The search described below seeks the biaxial strain in the (001) plane at which AlInAsP (Pmm2) has a band gap of 0.853 eV, within 0.005 eV, with every run done with PBE in VASP. Runs are available at -1.2, 0, +1.2 and +2.4 % and at no other settings, which means the setting in question can only be one of these.

The initial run is made at 0 % and gives 0.886 eV. Since the value is too high and one run cannot indicate the direction, a second calculation is carried out at -1.2 %, with a result of 0.911 eV. From a straight line through the last two runs, the target should be reached at about +1.6 %. The next run is therefore made at +1.2 %, the nearest setting available, and gives 0.855 eV. Since the value is within the tolerance, the search ends at this run, having used three runs in total.